Setting the shear strain between [110] and [001] to reach a chosen mean nearest-neighbour distance in Ge (diamond)

We want to find the shear strain between [110] and [001] at which the mean nearest-neighbour distance of Ge (diamond) reaches 2.4904 Å, within 0.0010 Å. We answer this with calculations using PET-OMat-S in UPET 0.3.1. The runs are limited to 0, +1.2, +2.4 and +3.6 %.

The first result, at 0 %, is 2.4977 Å. The search started at one end of the range, and the result was too high. That leaves only the settings on one side. I chose +1.2 % for the next run. The result was 2.4904 Å. This result is within the tolerance. The search took two runs in total.